Using PBEsol in Quantum ESPRESSO, we calculate the maximum atomic spin moment of 8 crystals of space group I4/mmm that contain platinum one at a time until one comes to 1.76 μB, within 0.08 μB.

We already have the density of states near the Fermi level for each candidate from previous calculations:

```
candidate  DOS within 0.2 eV of the Fermi level (states/eV per atom)
Ni2Pt                                                            1.6
Fe4Ni3Pt                                                         0.6
Mn4Pt5                                                           0.8
HfCo2Pt2                                                         0.9
Fe2Pt                                                            0.9
VPt3                                                             0.9
Co8Pt                                                            1.0
Co4Pt5                                                           1.0
```

Among crystals of space group I4/mmm that contain platinum, a higher density of states near the Fermi level has mostly gone together with a smaller maximum atomic spin moment in earlier results, and we use this to choose. The first candidate is Fe2Pt, with a maximum atomic spin moment of 2.75 μB. To bring the value down, we pick Co8Pt, whose density of states near the Fermi level of 1.0 states/eV per atom is higher. This yields 1.75 μB. The search is therefore over: this crystal meets the requirement.